### A crystal of specified minimum direct gap from crystals that contain calcium

PBE+D3 calculations in GPAW, one candidate at a time, seek a minimum direct gap of 0.94 eV (within 0.20 eV) among 8 crystals that contain calcium. Geometries come from a prior relaxation with PBEsol.

Known mean atomic mass of the candidates:

| candidate | structure | mean atomic mass (u) |
|---|---|---|
| CaMg2Bi2 | P-3m1 | 101.33 |
| Ca3PCl3 | Pm-3m | 36.79 |
| Ca3AsCl3 | Pm-3m | 43.07 |
| Ca2SbCl | P3m1 | 59.34 |
| CaMgC2O6 | R-3 | 18.44 |
| CaZnC2O6 | R-3 | 22.55 |
| CaMgO2 | R-3m | 24.10 |
| CaCdC2O6 | R-3 | 27.25 |

Earlier results for crystals that contain calcium show that a higher mean atomic mass mostly goes with a smaller minimum direct gap. This guides the choice among the candidates.

For Ca3AsCl3, the first candidate, the minimum direct gap is 1.76 eV. The result is too high, so Ca2SbCl follows, with a higher mean atomic mass of 59.34 u. It yields 1.47 eV. This is too high, so a crystal with a higher mean atomic mass comes next: CaMg2Bi2, with 101.33 u. It gives 0.55 eV. Mean atomic mass of the wanted crystal, as inferred from the results and the search rule: between 59.34 u and 101.33 u. No untried candidate lies in this range, so the search stops here. The closest value, 0.55 eV, belongs to CaMg2Bi2.